### Search of crystals of four elements for a specified value of band gap

The aim is to identify which of 10 crystals of four elements has a band gap of 6.414 eV, within 0.200 eV. The band gap is calculated for one candidate at a time, using evGW@r2SCAN in VASP. The crystal structures used in these calculations had previously been relaxed with HSE06.

The following table lists the candidates and their known mean atomic mass.

```
candidate,mean atomic mass (u)
Cd4TeSeS2 (Cm),90.04
Mg3ZnSe2S2 (Cmm2),45.04
Cd2Ge2AsP3 (C2),67.24
MgBeGe2P4 (I-4),37.81
CuCSN (R3m),30.41
La2ScAlO6 (C2/m),44.58
GaInAsP (Pmm2),72.61
AlCdAgTe3 (Cm),105.01
Li8ZrSnO8 (Amm2),21.86
SiGe4Sn3C8 (Fmm2),48.18
```

In earlier results for crystals of four elements, those with a higher mean atomic mass have mostly shown a smaller band gap. The search makes use of this relation when selecting candidates.

Cd4TeSeS2 is taken as the first candidate. The calculated band gap is 1.564 eV. This is too low, so a crystal with a lower mean atomic mass is chosen next: CuCSN, with a mean atomic mass of 30.41 u. It gives 3.691 eV. Being below the target, this result points to a crystal with a lower mean atomic mass. Li8ZrSnO8, whose mean atomic mass is 21.86 u, gives 6.594 eV. The calculation for Li8ZrSnO8 yields 6.594 eV, which is within the tolerance. This concludes the search after three runs.